For MoS2 (single layer), we look for the strain along the line at right angles to a shortest lattice vector under uniaxial stress at which the electron affinity comes to 4.02 eV within 0.01 eV. All runs use PBEsol and are done in VASP. Runs can be done at -1.6, -0.8, 0, +0.8 and +1.6 %, but not at any setting in between or beyond.

At 0 %, the first result is 4.13 eV. That is too high, and one run does not show which way to go, so a second run is made at +1.6 %. It gives 4.23 eV. A linear estimate from the last two runs points to about -1.76 %. We use -1.6 %, the nearest setting we can run, and obtain 4.02 eV. That meets the target of 4.02 eV. The search is complete after three runs.